Finding the pressure that gives MgZnO2 (P-4m2) a chosen density

The goal here is to find the pressure at which MgZnO2 (P-4m2) has a density of 4.31 g/cm³, within 0.02 g/cm³. We answer this with SevenNet-0+D3(BJ), using SevenNet. Keep in mind that the settings are fixed in advance. Only 0, 4, 8 and 12 GPa can be used.

As a starting point, we take 12 GPa. The result is 4.53 g/cm³.

To correct a value that is too high, we use the fact that pressure raises the density. This leads to 8 GPa, and the run gives 4.42 g/cm³.

If we draw a straight line through the last two results, it meets the target at roughly 4.0 GPa. We use the closest setting, 4 GPa, and obtain 4.30 g/cm³.

This meets the tolerance, and the search finishes.

The runs discussed above are gathered in the following table, listed in the order they were carried out.

```
pressure (GPa),density (g/cm³)
12,4.53
8,4.42
4,4.30
```